The aim is to find the biaxial strain in the (100) plane at which K2SnO3 (Pnma) has a volume per atom of 18.61 Å³, within 0.07 Å³. Method: PBEsol in Quantum ESPRESSO 7.5. The search is limited to 0, +1.5, +3 and +4.5 %, as runs at other settings are not possible.

The search starts at 0 %, with a result of 17.30 Å³. +1.5 % comes next, because stretching a crystal usually gives it more volume and the value so far is too low. It gives 17.74 Å³. By a straight line through the last two points, the target lies at about +4.5 %. +4.5 % is the nearest setting and gives 18.62 Å³. Close enough to the target. Search finished after three runs.